One of 14 crystals of space group P3m1 that contain sulfur is to be identified whose bulk modulus comes to 71.47 GPa, within 0.50 GPa. The candidates are calculated in turn with PET-OMat-S in UPET 0.3.1.

Earlier calculations provide the mean nearest-neighbour distance for all candidates. These values are collected below.

| candidate | mean nearest-neighbour distance (Å) |
|---|---|
| Zn8Te3Se4S | 2.5071 |
| Cd5HgSe4S2 | 2.6368 |
| Mn2Cd4Se3S3 | 2.5383 |
| Mg2Cd4SeS5 | 2.5299 |
| Cd3SeS2 | 2.5880 |
| Mg4TeSeS2 | 2.5280 |
| CdCu3S4 | 2.2979 |
| MgCd2CuS4 | 2.4443 |
| Hg4TeSeS2 | 2.6476 |
| Zn4Hg4SeS7 | 2.4509 |
| Mg6Cd2Se3S5 | 2.5079 |
| Cd2Hg6Se3S5 | 2.6178 |
| Cd2Hg2SeS3 | 2.5947 |
| Mg2Cd2HgS5 | 2.5190 |

The selection relies on a trend found earlier for crystals of space group P3m1 that contain sulfur: a larger mean nearest-neighbour distance mostly accompanies a lower bulk modulus.

1. The search begins with Mn2Cd4Se3S3. Its bulk modulus is 49.37 GPa.
2. Since the value is too low, the search moves to a smaller mean nearest-neighbour distance and takes CdCu3S4 (2.2979 Å), which yields 71.60 GPa.

With this result the search among the crystals is complete, after two runs.